The goal is a minimum optical phonon frequency of 442.79 cm⁻¹, within 9.00 cm⁻¹. There are 14 crystals of two elements to choose from, and each is calculated with PW91 in SIESTA only when needed.

From earlier calculations, the volume per atom is already known for each candidate:

| candidate | structure | volume per atom (Å³) |
|---|---|---|
| Mg3As2 | P-3m1 | 21.98 |
| MoSi2 | P6_222 | 13.68 |
| ZnPd | P4/mmm | 14.31 |
| HfB2 | P6/mmm | 10.01 |
| Ta2Cu | P4/mmm | 18.02 |
| Sr3In | Fm-3m | 39.42 |
| Au5Bi | R32 | 19.65 |
| ScCu2 | I4/mmm | 14.86 |
| ZnSe | wurtzite | 23.38 |
| InSb | wurtzite | 36.85 |
| RuSi2 | fluorite | 15.56 |
| Mg2Si | antifluorite | 21.84 |
| Al2Ni | I4/mmm | 13.45 |
| Na3Bi | Fm-3m | 28.60 |

Earlier results for crystals of two elements show that those with a larger volume per atom mostly have a lower minimum optical phonon frequency, and this guides the choice. First, Mg3As2 is calculated, giving 99.84 cm⁻¹. Too low. A smaller volume per atom is needed, so HfB2 (10.01 Å³) is next, giving 440.25 cm⁻¹. The search among the candidates therefore ends with this crystal, whose result lies within the tolerance.